The strain normal to the plane of Ga5As4P (I-4) is to be brought to -0.613 %, within 0.100 %, by a suitable choice of biaxial strain in the (001) plane. The calculations use PBE in ABINIT 10.8.3. Runs are possible at -1.5, -0.75, +0.75 and +1.5 %, and not at any setting in between.

The first run, at +1.5 %, gives -1.273 %. It is known that a crystal that is stretched in a plane usually gets thinner across it. As the value obtained so far is too low, the search moves to -0.75 %, and the result there is 0.623 %. Drawing a straight line through the two latest points puts the target at roughly +0.72 %. At +0.75 %, the nearest available setting, the result is -0.634 %. The result lies within the tolerance, and the search stops here.